The goal was to identify which of 11 crystals of four elements has a minimum direct gap of 5.586 eV to within 0.090 eV. For this purpose, the minimum direct gap was calculated with HSE06 in VASP, one candidate after another. The crystal structures used in these calculations had been relaxed beforehand with PBEsol. For all candidates, the mean atomic mass is available in advance and is summarized below.

```
candidate          mean atomic mass (u)
LuYH6O6 (P-6)                        26
K2TaNbO6 (Amm2)                      45
CsGeI2Cl (Pmmm)                      99
BaTi2SnO6 (Pmm2)                     45
Al2Ga2AsP3 (P3m1)                    45
ScAlIn2O6 (P-6m2)                    40
SrCaSn2O6 (Fm-3m)                    46
Ti2GeSnO8 (Cmm2)                     35
Na3As2PBr2 (Fmm2)                    51
YSc2InN4 (I-4m2)                     44
AlInAsP (Pmm2)                       62
```

Since earlier results for crystals of four elements show that a smaller minimum direct gap is mostly found where the mean atomic mass is higher, the search was directed accordingly.

The search started with Al2Ga2AsP3, whose minimum direct gap comes out as 2.208 eV.

The value falls short of the target, and we therefore selected Ti2GeSnO8, whose mean atomic mass of 35 u is lower. Its calculation gives 3.299 eV.

This is below the target, so we turned to a crystal with a lower mean atomic mass, namely LuYH6O6 (26 u), which gives 5.643 eV.

This crystal is therefore the one sought, and the search ended after three runs.